At what share of Te replaced by Se does ZrTe (NiAs type) reach a shear modulus of 70.5 GPa, to within 0.7 GPa? Calculations with r2SCAN in the unnamed plane-wave code answer this. We can run calculations at 0, 33.3, 50, 83.3 and 100 % and at no other settings.

Starting at 50 %, the result is 63.6 GPa.
This is below the target. With only one point, the direction is not yet clear, so we try 33.3 % next, which gives 59.9 GPa.
On a straight line through the two most recent points, the target would be met at about 81 %. The closest available setting, 83.3 %, gives 68.1 GPa.
The linear estimate based on the last two results is about 98 %, so the next run is at 100 %, the nearest available setting. It gives 71.8 GPa.
The target of 70.5 GPa sits between the values for the adjacent settings 83.3 % and 100 %, and neither lies within the tolerance. The search therefore stops with no setting found. The best of the two is 100 %, at 71.8 GPa, and linear interpolation suggests the target would be reached at about 94 %.

Summary of runs, earliest first:

```
share replaced (%)  shear modulus (GPa)
50                                 63.6
33.3                               59.9
83.3                               68.1
100                                71.8
```